### Finding the pressure that gives ZrTiSi2 (Pmmn) a chosen density

We want to find the pressure at which the density of ZrTiSi2 (Pmmn) reaches 5.421 g/cm³, within 0.020 g/cm³. To answer this, we run PBEsol calculations in GPAW. For this question, results are available only for 0, 4, 8 and 12 GPa.

The first run, at 0 GPa, gives 5.005 g/cm³. The result is too low. Physics helps with the next choice here: pressure raises the density. Following this, we move to 8 GPa, which gives 5.292 g/cm³. If we draw a straight line through the last two results, it meets the target near 11.6 GPa. We therefore run at 12 GPa, the closest available setting, and obtain 5.421 g/cm³. The result is within the tolerance of the target value, so no further runs are needed. In total the search took three runs.